**How biaxial strain in the (0001) plane controls the minimum direct gap of La2SO2 (P-3m1)**

At what biaxial strain in the (0001) plane does the minimum direct gap of La2SO2 (P-3m1) reach 3.404 eV, within 0.007 eV? Calculations with PBE in FLEUR MaX-R8.1 answer this. Each crystal structure was first relaxed with PBEsol, then used in these calculations. The choice of settings is fixed. Calculations can be done at 0, +1.5, +3 and +4.5 %, and at no other values.

Run one is at +4.5 %. It yields 3.424 eV. The first run used the setting at one end of the range. Its result was too high. Only settings on one side remain, so +1.5 % comes next. It gives 3.351 eV. A straight line through the last two runs reaches the target near +3.7 %. The closest available setting is +3 %. It gives 3.406 eV. That is close enough to 3.404 eV. The search stops after three runs.

The next table collects the runs described above. Their order is the order in which they were made.

```
strain (%)  minimum direct gap (eV)
4.5                           3.424
1.5                           3.351
3                             3.406
```